This section searches 8 crystals with the cubic perovskite structure for a longitudinal speed of sound of 7.949 km/s within 0.090 km/s, calculating one candidate after another with WC in Quantum ESPRESSO. Known volume per atom of the candidates (earlier calculations):

| candidate | volume per atom (Å³) |
|---|---|
| SrHfO3 | 13.896 |
| SrZrO3 | 14.144 |
| SrTiO3 | 11.833 |
| SrSnO3 | 13.440 |
| KCdF3 | 17.032 |
| TiGeO3 | 11.350 |
| KZnF3 | 13.340 |
| KMgF3 | 12.741 |

Among crystals with the cubic perovskite structure, a larger volume per atom has in earlier results mostly gone with a lower longitudinal speed of sound. The choice of candidates follows this rule. The first run, on SrSnO3, yields 6.689 km/s. The value is below the target, which calls for a smaller volume per atom. TiGeO3, at 11.350 Å³, gives 8.006 km/s. This crystal is the one sought, and the search ends after two runs.